Our task concerns Ga2O3 (C2/m). We look for the pressure at which its minimum direct gap is 2.71 eV, within 0.01 eV. The calculations use r2SCAN and run in VASP 6.6.1. The crystal structures were relaxed before these calculations. This was done with another method, PBE. Keep in mind that only a few settings are available. They are 0, 1.5, 3 and 6 GPa.

The first run is at 0 GPa. It gives 2.63 eV.

A result that is too low at the outermost setting leaves only one direction open. The subsequent run therefore used 1.5 GPa, for which the value was 2.71 eV. We have hit the target within the tolerance. The search is over.